Our question: at what pressure does the density of CdGeAs4P2 (P-6m2) reach 6.674 g/cm³, within 0.060 g/cm³? We answer it with PBEsol calculations in VASP 6.6.1. The answer must come from the settings we can actually run. Those are 0, 3, 6 and 12 GPa, and only those.

Run one, at 3 GPa, gives 6.277 g/cm³. Physics tells us that pressure raises the density. The value is too low, so we step to 12 GPa. The result is 6.792 g/cm³. We have the target trapped between 3 GPa and 12 GPa. The next run goes in the middle ground, at 6 GPa. It returns 6.471 g/cm³. So the available settings are not fine enough. The target of 6.674 g/cm³ falls between the results for 6 GPa and 12 GPa, two neighbours, and both miss. The closer result is for 12 GPa: 6.792 g/cm³. A linear estimate places the target at about 9.8 GPa.